For SiGeN2O (Cm), the biaxial strain in the (001) plane is varied until the band gap is within 0.02 eV of 3.42 eV. All runs use PBEsol in GPAW. The data set contains runs at -1, 0, +1 and +2 % and at no other settings.

Starting value: 3.58 eV at 0 %. The result is too high. A second point at +1 % is needed to establish the direction. It gives 3.47 eV. Continuing in the same direction, the run at +2 % gives 3.35 eV. Between +1 % and +2 %, which are neighbours in the set of settings, the result crosses 3.42 eV without coming within the tolerance. Closest: +1 %, 3.47 eV. Estimated position of 3.42 eV by linear interpolation: about +1.4 %.